Using Quantum ESPRESSO with PBEsol, I determine at which biaxial strain in the (001) plane the strain normal to the plane of CdO (zinc blende) is -1.3 %, to within 0.3 %. I can run the calculations only at the following settings: -1.5, -0.75, +0.75 and +1.5 %.

I begin with a run at +1.5 % and obtain -2.8 %.

The result so far is too low. Since a crystal that is stretched in a plane usually gets thinner across it, I move to +0.75 %, which gives -1.4 %. That meets the target of -1.3 % within the tolerance, and the search ends after two runs.